The volume per atom of crystals that contain copper: a screening for a specified value

Among 9 crystals that contain copper, a crystal with a volume per atom of 16.6 Å³, within 0.3 Å³, is sought. Candidates are calculated one after another with PBE+U, using VASP 6.6.1. The candidates are listed below together with their mean atomic mass, which is known in advance.

```json
[
  {"candidate": "LiNi2Cu3F12 (Cmmm)", "mean atomic mass (u)": 30.16},
  {"candidate": "KMnCuF6 (P-1)", "mean atomic mass (u)": 30.17},
  {"candidate": "GaCuSeS (Cc)", "mean atomic mass (u)": 61.08},
  {"candidate": "VCuAgF6 (P4_2nm)", "mean atomic mass (u)": 37.37},
  {"candidate": "CsCrCuF6 (C2/c)", "mean atomic mass (u)": 40.27},
  {"candidate": "Gd8Hf2CuSb5 (I422)", "mean atomic mass (u)": 142.96},
  {"candidate": "Cs4CrCuF8 (I4/mcm)", "mean atomic mass (u)": 57.08},
  {"candidate": "EuLuCuS3 (Cmcm)", "mean atomic mass (u)": 81.11},
  {"candidate": "BaVCuF6 (P-31c)", "mean atomic mass (u)": 40.65}
]
```

For crystals that contain copper, the volume per atom is mostly larger where the mean atomic mass is higher, according to earlier results. This relation informs the selection.

1. For Gd8Hf2CuSb5, the first candidate, the result is 26.2 Å³.
2. Because the result lies above the target, the choice falls on a crystal with a lower mean atomic mass, namely GaCuSeS (61.08 u). The calculated value is 21.0 Å³.
3. Since the value exceeds the target, the next candidate should have a lower mean atomic mass. The calculation for LiNi2Cu3F12, whose mean atomic mass is 30.16 u, gives 11.5 Å³.
4. On a linear estimate from the last two results, the target corresponds to a mean atomic mass of about 46.76 u. The nearest remaining candidate is BaVCuF6, with 40.65 u. It gives 16.8 Å³.

The result matches the target of 16.6 Å³ within the tolerance, so this crystal is the one sought, found after four runs.